The electron affinity of films that contain gallium: a search for a target value

Here we search among crystals. There are 14 films that contain gallium to choose from. We want an electron affinity of 2.569 eV (within 0.050 eV). Each calculation uses VASP with PBEsol and covers one candidate. We already know the band gap of every candidate from earlier calculations. Here they are.

```json
[
  {"candidate": "Ga3In2SbAs4(010)", "crystal structure": "Cm", "film": "8.4 Å", "band gap (eV)": 0.9},
  {"candidate": "AlGaInP3(11-20)", "crystal structure": "P3m1", "film": "5.9 Å", "band gap (eV)": 0.5},
  {"candidate": "Ga2SeS(100)", "crystal structure": "Pmn2_1", "film": "9.3 Å", "band gap (eV)": 1.3},
  {"candidate": "Ga2In2AsP2N(11-20)", "crystal structure": "–", "film": "8 Å, N at the surface", "band gap (eV)": 1.0},
  {"candidate": "Al3Ga2Sb4As(11-20)", "crystal structure": "R3m", "film": "8.6 Å", "band gap (eV)": 0.7},
  {"candidate": "Al2Ga3SbAs4(11-20)", "crystal structure": "R3m", "film": "4.1 Å", "band gap (eV)": 1.6},
  {"candidate": "Ga4Sb3As(010)", "crystal structure": "Cm", "film": "8.5 Å", "band gap (eV)": 0.6},
  {"candidate": "Zn2GaPN4(100)", "crystal structure": "I-4", "film": "8.9 Å", "band gap (eV)": 0.7},
  {"candidate": "GaHO2(010)", "crystal structure": "Pnma", "film": "7.4 Å", "band gap (eV)": 2.6},
  {"candidate": "LaGaO3(100)", "crystal structure": "Pnma", "film": "5.5 Å", "band gap (eV)": 2.8},
  {"candidate": "GaAlAs2(110)", "crystal structure": "Pmn2_1", "film": "3.6 Å", "band gap (eV)": 0.3},
  {"candidate": "Al2Ga3AsP4(010)", "crystal structure": "Cm", "film": "5.8 Å", "band gap (eV)": 0.3},
  {"candidate": "GaB2N3(100)", "crystal structure": "Imm2", "film": "4.1 Å", "band gap (eV)": 1.0},
  {"candidate": "Ga2InSbP2(11-20)", "crystal structure": "P3m1", "film": "4.1 Å", "band gap (eV)": 1.6}
]
```

Here a rule from films that contain gallium helps. As the band gap goes up, the electron affinity mostly goes down in these crystals. We choose accordingly.

First up: AlGaInP3(11-20). We get an electron affinity of 4.954 eV. Too high, so the next pick has a larger band gap. That is LaGaO3(100), at 2.8 eV, and it comes out at 2.590 eV. This crystal is the one we were looking for.